Selecting among crystals of space group I4mm by band gap

Among 10 crystals of space group I4mm, one with a band gap of 5.0 eV, within 0.2 eV, is sought. Calculations use PBEsol in VASP, one candidate per run.

Mean atomic mass is already known for each candidate:

| candidate | mean atomic mass (u) |
|---|---|
| MgS | 28.2 |
| KBr | 59.5 |
| InP | 72.9 |
| NaCl | 29.2 |
| HCl | 18.2 |
| CaSe | 59.5 |
| AlNi3 | 50.8 |
| AlN | 20.5 |
| NiSi | 43.4 |
| SnP | 74.8 |

For crystals of space group I4mm, earlier results link a higher mean atomic mass to a smaller band gap in most cases. This trend guides which candidate comes next. Candidate one, CaSe, yields 1.9 eV. The value is too low. NaCl, whose mean atomic mass is lower at 29.2 u, gives 4.9 eV. That meets the target within the tolerance. This crystal is the one sought, and the search ends here.